# Which of the crystals of space group Pm has the mean nearest-neighbour distance we want

The goal is to find, among 11 crystals of space group Pm, one with a mean nearest-neighbour distance of 1.847 Å to within 0.030 Å. We compute the mean nearest-neighbour distance candidate by candidate, using MACE-MPA-0+D3(BJ) in MACE.

Already known for each candidate is its mean atomic mass, shown below.

| candidate | mean atomic mass (u) |
|---|---|
| W3MoTe3Se5 | 118.76 |
| Al4Ga2In2Te3Se5 | 78.42 |
| Zn2CdHgSe4 | 94.96 |
| Li6AsPO8 | 17.22 |
| GeSn3Se3S5 | 68.83 |
| ZrSi4GeN8 | 27.73 |
| ZrSi2GeSn2N8 | 40.68 |
| GaAl3As4 | 56.29 |
| AlGa2InSbP3 | 61.99 |
| GaInSeS | 73.89 |
| Si2GeSn3N8 | 42.64 |

Because earlier results for crystals of space group Pm show a higher mean atomic mass mostly paired with a larger mean nearest-neighbour distance, the mean atomic mass guides which candidate to try. The search opens with AlGa2InSbP3, with a mean nearest-neighbour distance of 2.418 Å. The value is too high. A crystal with a lower mean atomic mass is taken next, Li6AsPO8 (17.22 u), and gives 1.753 Å. A linear estimate from the last two results suggests a mean atomic mass of roughly 23.55 u. The nearest remaining candidate is ZrSi4GeN8, with 27.73 u, and it gives 1.761 Å. Below the target. Next is ZrSi2GeSn2N8, whose mean atomic mass is higher at 40.68 u, giving 1.839 Å. So this is the crystal we were looking for.